Can one of 8 crystals with the rock-salt structure that contain sulfur reach a band gap of 3.356 eV? A match within 0.100 eV counts. We test candidates one after another with r2SCAN, run in VASP 6.6.1. These calculations start from structures that were already relaxed with PBE. For each candidate, the table shows its known mean atomic mass.

```
candidate  mean atomic mass (u)
PbS                       119.6
ErS                        99.7
EuS                        92.0
CaS                        36.1
MgS                        28.2
CdS                        72.2
ScS                        38.5
BaS                        84.7
```

Earlier results give a useful hint, at least for crystals with the rock-salt structure that contain sulfur. The mean atomic masses and band gaps mostly move in opposite directions. So a candidate with a higher mean atomic mass likely has a smaller band gap.

The first candidate is ErS. Its band gap comes out at 0.000 eV. The result is below the target. We turn to a crystal with a lower mean atomic mass: MgS, at 28.2 u. Its result is 3.409 eV. This crystal is the one that was sought, and the search stops.